Target density for Ti2HgN2 (P4mm): a search over pressure

The question addressed is which pressure gives Ti2HgN2 (P4mm) a density of 7.2 g/cm³ to within 0.1 g/cm³. The answer comes from a series of AM05 calculations in SIESTA. Calculations are limited to a fixed set of settings, namely 0, 5, 10 and 15 GPa.

A first calculation at 15 GPa yields 7.7 g/cm³. The value obtained so far is too high. Because pressure raises the density, the search moves to 10 GPa, which gives 7.5 g/cm³.

The last step moved the value in the right direction but not far enough, so the next run goes further, to 5 GPa, and gives 7.2 g/cm³. With this, the target of 7.2 g/cm³ is met within the tolerance, and no further runs are needed.